**Finding the biaxial strain in the (0001) plane that gives ZnHgS2 (P3m1) the volume per atom we want**

At what biaxial strain in the (0001) plane does the volume per atom of ZnHgS2 (P3m1) reach 22.128 Å³, to within 0.050 Å³? In this example we answer that question with PET-OMat-S+D3(BJ) calculations in UPET. Runs are possible at -3.6, -2.4, -1.2 and 0 %, and at no other settings in between or beyond these.

A first run at 0 % returns 22.502 Å³. So far the value is too high. Since stretching a crystal usually gives it more volume, the next setting to try is -1.2 %, which gives 22.148 Å³. That is close enough to the target of 22.128 Å³, and we can stop.